The target is a formation energy of -2.367 eV/atom, within 0.100 eV/atom. The candidates are 13 crystals of four elements. One candidate at a time is calculated with PBEsol in VASP 6.6.1. Earlier calculations give the volume per atom of each candidate. The table lists these values.

```
candidate    structure  volume per atom (Å³)
NiPd2SiGe2       P-4m2                14.453
HfBeAg2S4        I-42m                20.417
GdInCuO4          I4mm                12.022
Lu2MoN2O2        P-6m2                12.871
LaTaPb2O6         C2/m                15.257
InCdPtPb         F-43m                21.465
Co2Pt2SnSb         R3m                18.197
GaCuHg2S4         Ama2                21.536
Al3NiIrRu         P3m1                12.800
Al2Ga2InN5          Cm                11.710
ZrSiGe2O8         Pmmm                10.104
LuSc2AlO6        P-6m2                11.901
MgSiAsP     I2_12_12_1                21.981
```

For crystals of four elements, the volume per atom and the formation energy tend to rise together. A larger volume per atom usually means a higher formation energy. The search uses this pattern.

First, GdInCuO4 is calculated. It gives -1.922 eV/atom. The target is lower. Hence ZrSiGe2O8 is tried, whose volume per atom is smaller at 10.104 Å³. Its value is -2.295 eV/atom. The calculation for ZrSiGe2O8 gives -2.295 eV/atom. That meets the target of -2.367 eV/atom. The search took two runs.